Finding the pressure at which BeTe (NiAs type) reaches a target mean nearest-neighbour distance

Question: at which pressure does the mean nearest-neighbour distance of BeTe (NiAs type) reach 2.67 Å, within 0.01 Å? Calculations with HSE03 in VASP 6.6.1 answer it. Runs are possible only at 0, 5, 10 and 20 GPa.

The first run, at 5 GPa, gives 2.62 Å. Because pressure usually brings the atoms closer together, a value that is too low calls for a step toward 0 GPa. That run yields 2.67 Å. The value falls within the tolerance. No further run is needed.